Goal: find the share of Zr replaced by Nb that gives Zr3Mn8Al (P3m1) a maximum atomic spin moment of 1.01 μB, to within 0.02 μB. Method: PBE in VASP. Only 0, 33.3, 66.7 and 100 % can be used as settings.

First run: 66.7 %. Result: 1.20 μB.

The value is too high. We do not yet know the direction, so we try 33.3 %. This gives 1.31 μB.

The change was in the wrong direction. We switch sides and run at 100 %. It gives 1.00 μB.

The result lies within the tolerance, so the search is over.

All runs so far are collected in the table below, in order.

| share replaced (%) | max. spin moment of an atom (μB) |
|---|---|
| 66.7 | 1.20 |
| 33.3 | 1.31 |
| 100 | 1.00 |